Calculations with PBE+D3(BJ) in CP2K 2026.2 are used to find the pressure at which the mean nearest-neighbour distance of SnSiO4 (Pmmm) comes to 1.890 Å, within 0.002 Å. The available runs cover 0, 5, 10 and 20 GPa and nothing in between.

The first run, at 5 GPa, gives 1.876 Å. The value so far is too low. Since pressure usually brings the atoms closer together, the next setting to try is 0 GPa, which gives 1.890 Å. With the target reached within the tolerance, no further runs are needed. In total the search took two runs.